**Biaxial strain in its plane as a handle on the minimum direct gap of Mo3Se5S (single layer)**

Using r2SCAN+rVV10 in VASP, we vary the biaxial strain in its plane for Mo3Se5S (single layer) until its minimum direct gap comes to 1.51 eV, within 0.01 eV. The structures used here come from an earlier relaxation with PBE. The set of possible settings is limited to -0.75, 0, +0.75 and +1.5 %.

The search begins with a run at 0 %, which gives 1.59 eV.

This is too high, and one run does not tell us which way to go. A second run at +1.5 % gives 1.44 eV.

A straight line through the last two runs reaches the target at about +0.80 %. The nearest available setting is +0.75 %, which gives 1.51 eV.

This is within the tolerance, so the search ends here.